# Finding the biaxial strain in the (11-20) plane that gives YZn3As2P (P-6m2) the wanted density

Problem: at which biaxial strain in the (11-20) plane does the density of YZn3As2P (P-6m2) reach 4.43 g/cm³, to within 0.01 g/cm³? We answer this with LDA calculations in VASP. Keep in mind that calculations are available only at 0, +0.75, +1.5 and +2.25 %, so the answer has to be one of these settings.

A first run at 0 % gives 4.50 g/cm³. So far the result is too high. Recall that stretching a crystal usually lowers its density. Following that, we try +0.75 % next and obtain 4.47 g/cm³. A straight line through the last two runs reaches the target at about +1.75 %. The nearest available setting is +1.5 %, which gives 4.43 g/cm³. The target is met within the tolerance, and the search is complete.